# Matching a required ionisation energy within films that contain phosphorus

Among 14 films that contain phosphorus, one with an ionisation energy of 6.61 eV (tolerance 0.10 eV) is sought. The ionisation energy is calculated candidate by candidate using HSE06 in the unnamed code.

Earlier calculations give the following mean nearest-neighbour distance for the candidates:

| candidate | crystal structure | film | mean nearest-neighbour distance (Å) |
|---|---|---|---|
| Cd2SiSnP4(100) | I-4 | 11.5 Å | 2.3597 |
| CdSiP2(110) | I-42d | 18.0 Å | 2.3119 |
| Sr2ZnBiP(010) | P2_1/m | 4.5 Å | 2.5605 |
| LaZnPO(101) | P4/nmm | 3.6 Å | 2.2858 |
| AlSiP3(001) | Pnma | 6.1 Å | 2.2627 |
| ZnAlPS(11-20) | R3m | 9.6 Å | 2.2999 |
| ZnP2(100) | Pna2_1 | 13.8 Å | 2.2338 |
| Sr2ZnAsP(110) | Cmc2_1 | 4.1 Å | 2.5824 |
| Ba2CuP2O8(001) | C2/m | 13.2 Å | 1.7317 |
| BaAgP(11-20) | P6_3/mmc | 6.6 Å | 2.7288 |
| Ag3PSe4(100) | Pmn2_1 | 7.8 Å | 2.3566 |
| Al2Ga3SbP4(11-20) | R3m | 5.9 Å | 2.3715 |
| MgZn2P2(11-20) | P-3m1 | 3.9 Å | 2.4010 |
| Ca2PN3(001) | Cmce | 5.6 Å | 1.8550 |

The choice is guided by earlier results for films that contain phosphorus: in these, the ionisation energy is mostly lower where the mean nearest-neighbour distance is larger. The first candidate is MgZn2P2(11-20), with an ionisation energy of 5.44 eV. As the result is too low, the search moves to a smaller mean nearest-neighbour distance, choosing ZnP2(100) (2.2338 Å). This gives 5.37 eV. ZnP2(100) goes against the expected trend, moving the result away from the target. Other factors besides the mean nearest-neighbour distance must matter. As the result is too low, the search moves to a smaller mean nearest-neighbour distance, choosing Ca2PN3(001) (1.8550 Å). This gives 4.65 eV. For Ca2PN3(001) the result moves away from the target, which shows that the mean nearest-neighbour distance does not decide everything. As the result is too low, the search moves to a smaller mean nearest-neighbour distance, choosing Ba2CuP2O8(001) (1.7317 Å). This gives 6.66 eV. That matches the target of 6.61 eV, and the search stops after four runs.